Which of 12 crystals of space group Cc has a maximum zone-centre phonon frequency without LO shift of 969.0 cm⁻¹, within 20.0 cm⁻¹? The maximum zone-centre phonon frequency without LO shift was calculated for one candidate at a time with PBEsol in the unnamed code. The mean atomic mass is available for all candidates and is tabulated here.

| candidate | mean atomic mass (u) |
|---|---|
| ZnCd2Se3 | 87.85 |
| In2S3 | 65.16 |
| Ca2MgSe3 | 56.90 |
| SiGeN2O | 28.95 |
| CdPbAsP | 106.38 |
| Ge2SnN4 | 45.71 |
| Ga2S3 | 47.13 |
| MgAg2SnTe3S | 96.70 |
| Ca2MgS3 | 33.44 |
| Ge2SiN4 | 32.77 |
| TiGeN2O | 32.90 |
| Ag2HgSnTe3S | 118.74 |

Earlier results for crystals of space group Cc show that those with a higher mean atomic mass mostly have a lower maximum zone-centre phonon frequency without LO shift. This tendency guides the choice of the next candidate.

Starting with MgAg2SnTe3S, the result is 329.2 cm⁻¹. The value lies below the target. SiGeN2O, whose mean atomic mass is lower at 28.95 u, is therefore calculated next and gives 979.0 cm⁻¹. The result falls within the tolerance, so this crystal is the one that was looked for, and the search ends after two runs.